We searched 10 crystals that contain barium for one with a band gap of 1.30 eV, within 0.09 eV. Each candidate was calculated in turn with optB88-vdW in CP2K 2026.2. The crystal structures had been relaxed beforehand with r2SCAN.

The known mean atomic mass of every candidate is listed below.

```
candidate   structure  mean atomic mass (u)
BaSr2Ti3O9     P4/mmm                  40.0
Ba2YInSe5      Cmc2_1                  97.0
BaPt4Si4         I4/m                 114.4
BaCu2O2      I4_1/amd                  59.3
Ba3ZrTi2O9       Cmmm                  49.5
Ba2S3          I4_1md                  74.2
BaCu2As2       I4/mmm                  82.9
Ba2CaN2        I4/mmm                  68.6
Ba2ZrTiO6      P4/mmm                  51.0
Ba3As2O8         R-3m                  53.1
```

Among crystals that contain barium, a higher mean atomic mass mostly goes with a smaller band gap, according to earlier results. This trend guided the search. The first candidate is Ba3ZrTi2O9. Its band gap is 2.09 eV. To lower the result, we chose Ba2CaN2, whose mean atomic mass is higher (68.6 u). This gives 0.00 eV. A straight line through the last two results puts the target at a mean atomic mass of about 56.7 u. Of the remaining candidates, BaCu2O2 comes nearest (59.3 u). It gives 1.30 eV. BaCu2O2 meets the target with 1.30 eV, after three runs.